**Shear modulus across crystals that contain iron: a targeted search**

Among 16 crystals that contain iron, one is sought whose shear modulus lies within 3 GPa of 26 GPa. Each candidate is calculated in turn with PET-OMat-S in UPET 0.3.1.

The table below lists the volume per atom of each candidate, taken from earlier calculations.

```
candidate           volume per atom (Å³)
Fe6SiGe2Sn3 (P3m1)                15.972
Fe2Ni9Pt (P-3m1)                  11.414
AlFe3Co4 (Im-3m)                  11.572
FeCo2Ni (P3m1)                    11.002
CaFeSbF (P4/nmm)                  18.177
FeCoNi2 (P-3m1)                   10.994
Fe3Ge2Pb (P6/mmm)                 15.855
Fe4Co3Pd (Im-3m)                  12.235
Fe3Ni2 (Fmmm)                     11.313
Ti2Fe4GeC (R-3m)                  10.979
Al3FeNi3Ag (P4mm)                 12.476
Fe2PdPt (P4mm)                    13.863
MnFe2Co8Pt (Pmm2)                 11.496
Sc2FeBiO6 (Cm)                    17.975
Fe3Ni5 (P2/m)                     10.451
MnFeNi6 (Fm-3m)                   11.151
```

For crystals that contain iron, previous results show that the shear modulus is mostly lower where the volume per atom is larger. The next candidate is chosen with this in mind. Candidate 1: FeCoNi2. Result: 83 GPa. Since the value lies above the target, Fe6SiGe2Sn3 is chosen for its larger volume per atom of 15.972 Å³. Its result is 59 GPa. The result exceeds the target. The next candidate therefore has a larger volume per atom: CaFeSbF (18.177 Å³), which gives 26 GPa. This is the crystal that was sought, and the search ends.